Finding the biaxial strain in the (001) plane that gives ZrHfTiN3 (Imm2) the wanted in-plane stress

For ZrHfTiN3 (Imm2), we look for the biaxial strain in the (001) plane at which the in-plane stress comes to -8.874 GPa, allowing 0.800 GPa either way. We use PBEsol in VASP 6.6.1 for each calculation. For this question, the runs are limited to -1.5, -0.75, +0.75 and +1.5 %. Other settings cannot be computed here.

We start at +1.5 % and get 7.832 GPa. The value so far is too high. Since more stretching needs more tensile stress, the next run uses +0.75 %, and it gives 4.005 GPa. With a straight line through the two latest results, we expect the target near -1.77 %. The nearest setting we have is -1.5 %, and there we get -8.617 GPa. Good, that lies within the tolerance of the target value. The search ends here.

Here are all the runs from this walkthrough, shown in the order we ran them.

```
strain (%)  in-plane stress (GPa)
1.5                         7.832
0.75                        4.005
-1.5                       -8.617
```